To answer at which biaxial strain in the (0001) plane the mean nearest-neighbour distance of Li3Ni3TeO8 (R-3m) reaches 1.976 Å within 0.001 Å, runs with PBEsol in VASP 6.6.1 are carried out. Only the settings -2.4, -1.6, -0.8 and 0 % were available for the runs.

At 0 %, the first run yields 1.986 Å. It is known that stretching a crystal usually moves its atoms apart. With the present value too high, the next run therefore uses -0.8 %, which yields 1.982 Å.

The last step went the right way but not far enough, so the next run is at -1.6 %, further on. It gives 1.979 Å. Drawing a straight line through the last two results puts the target at about -2.40 %, so the next run is at -2.4 %, the nearest setting available. It gives 1.976 Å. Here the tolerance is met, and the search stops after four runs in total.